# Finding a crystal with a wanted ionisation energy among films that contain oxygen

The aim is to find, among 11 films that contain oxygen, a crystal whose ionisation energy is 7.872 eV within 0.100 eV. Each candidate is calculated in turn with PBEsol in VASP 6.6.1.

Each candidate's band gap is known from earlier calculations and appears in the following table.

| candidate | crystal structure | film | band gap (eV) |
|---|---|---|---|
| Mg2Zn3CdO6(10-10) | P31m | 5.0 Å | 1.8 |
| ZrSiSeO3(110) | – | 9 Å, Se at the surface | 1.2 |
| CaSc2ZrO6(010) | P2_1/c | 7.7 Å | 3.7 |
| Mg2Sn3O8(100) | C2/m | 14.8 Å | 2.5 |
| LiTaO3(100) | Cmcm | 6.6 Å | 4.3 |
| VTlO3(010) | Pbcm | 16.4 Å | 2.6 |
| MgGeO3(100) | Pnma | 10.3 Å | 2.1 |
| LaYSc2O6(010) | Cm | 5.2 Å | 2.9 |
| YCrO3(100) | Pnma | 11.0 Å | 0.4 |
| MgHgO2(11-20) | P3m1 | 8.4 Å | 1.0 |
| HfSiO4(110) | I4_1/amd | 11.6 Å | 4.6 |

Earlier results for films that contain oxygen link band gap and ionisation energy: where the band gap is larger, the ionisation energy is mostly higher. This rule guides the search.

1. Calculated first, Mg2Sn3O8(100) gives an ionisation energy of 6.424 eV.
2. That lies below the target. Choosing a larger band gap leads to LiTaO3(100), at 4.3 eV, which gives 7.897 eV.

This crystal meets the target within the tolerance, which ends the search.